**A crystal with the wanted band gap among crystals of space group P2_1/c that contain oxygen**

We search 14 crystals of space group P2_1/c that contain oxygen for one with a band gap of 3.287 eV, give or take 0.200 eV, running r2SCAN in the unnamed code for one candidate at a time.

The table below gives the mean atomic mass, known in advance, for each candidate.

```
candidate  mean atomic mass (u)
I2O5                       47.7
LiBiO3                     52.8
TiSiO4                     23.3
Ca2GeO4                    31.0
AuO                       106.5
HfNbO4                     55.9
MgAlPO5                    20.3
SnO2                       50.2
LiNbO3                     29.6
Sb2O5                      46.2
TaIrO4                     72.9
NbSbO4                     46.4
HfSnO4                     60.2
TaNO                       70.3
```

Earlier results for crystals of space group P2_1/c that contain oxygen show that those with a higher mean atomic mass mostly have a smaller band gap. This guides the choice of candidates.

The calculation for LiNbO3, our first pick, gives 3.834 eV. That is too high, so we move to a crystal with a higher mean atomic mass: Ca2GeO4, at 31.0 u. It gives 4.692 eV. The value for Ca2GeO4 drifts away from the target. The mean atomic mass guides the search only in part, and we proceed. We need a lower value and turn to I2O5, with a higher mean atomic mass of 47.7 u. It returns 3.221 eV. The result meets the target of 3.287 eV, so this crystal is the answer.